Screening crystals that contain nitrogen for maximum zone-centre phonon frequency without LO shift

Among 15 crystals that contain nitrogen, one with a maximum zone-centre phonon frequency without LO shift of 1704 cm⁻¹, to within 50 cm⁻¹, is sought. Each candidate is calculated in turn with WC in SIESTA. For each candidate, the bulk modulus is known from earlier calculations:

```
candidate,structure,bulk modulus (GPa)
YScN2,P4/mmm,179.27
GaN,rock salt,239.77
ScInN2,R-3m,189.62
Mg3BN3,P4/mmm,118.78
AlN,rock salt,259.39
HfCdN2,I4_1/amd,190.45
Cd3BN3,P4/mmm,121.17
ZrN,rock salt,266.20
ScN,rock salt,212.63
MgGeN2,R3m,127.79
HfMoN2,P-6m2,258.16
Sc3TiN4,Pm-3m,232.48
SrLi4N2,I4_1/amd,57.40
Ti2N2O,I4/mmm,178.54
Zr2N2O,I4/mmm,157.36
```

The choice among crystals that contain nitrogen is guided by earlier results. Within crystals that contain nitrogen, a higher bulk modulus mostly comes with a lower maximum zone-centre phonon frequency without LO shift.

The first candidate is ZrN, with a maximum zone-centre phonon frequency without LO shift of 493 cm⁻¹.

The target lies above this value, so Mg3BN3, at a lower bulk modulus of 118.78 GPa, is calculated next: 1736 cm⁻¹.

This is the crystal sought. The search took two runs.